Finding the biaxial strain in the (110) plane that gives C (Ia-3) a wanted in-plane stress

The aim is to find the biaxial strain in the (110) plane at which C (Ia-3) has an in-plane stress of -33.0 GPa, to within 3.0 GPa. Runs are made with r2SCAN in GPAW. The available settings are -2.4, -1.2, +1.2 and +2.4 %. Runs at other values are not possible.

A first calculation at +2.4 % gives 24.8 GPa.
So far the result is too high. From physics we know that more stretching needs more tensile stress. Following that, the next run is at +1.2 %, which gives 13.2 GPa.
From the last two results, a straight line meets the target at roughly -3.6 %. The run at -2.4 %, the closest available, gives -31.1 GPa.
Since this lies within the tolerance, the setting is accepted and the search ends.